Finding a given maximum zone-centre phonon frequency without LO shift among crystals that contain arsenic

The task is to find, among 10 crystals that contain arsenic, one with a maximum zone-centre phonon frequency without LO shift of 1021.6 cm⁻¹, within 30.0 cm⁻¹. Candidates are calculated one by one with PET-MAD-S 1.6 in UPET 0.3.1.

We start from earlier calculations of the bulk modulus. The table gives it for every candidate.

| candidate | bulk modulus (GPa) |
|---|---|
| Ga3In2As4N (R3m) | 68.67 |
| Cs2AuAsCl6 (P4/mmm) | 27.06 |
| BaRh2AsP (I4mm) | 75.15 |
| Al4SbAs3 (P-43m) | 61.54 |
| B3AsPN (P3m1) | 188.31 |
| Al2Ga3Sb3As2 (R3m) | 57.54 |
| TaAs (I4_1md) | 150.71 |
| In2BAs2N (P3m1) | 80.66 |
| Al3Ga3AsN5 (P3m1) | 158.15 |
| NaAuAs (P6_3/mmc) | 43.13 |

For crystals that contain arsenic, bulk modulus and maximum zone-centre phonon frequency without LO shift mostly rise together in earlier results. A higher bulk modulus thus points to a higher maximum zone-centre phonon frequency without LO shift. This rule is limited to crystals that contain arsenic.

The first candidate is BaRh2AsP. Its maximum zone-centre phonon frequency without LO shift comes out at 331.1 cm⁻¹.

The value falls short. A higher bulk modulus should help, so B3AsPN (188.31 GPa) is next. It gives 1011.5 cm⁻¹.

The result matches the target within the tolerance. The search ends with this crystal after two runs.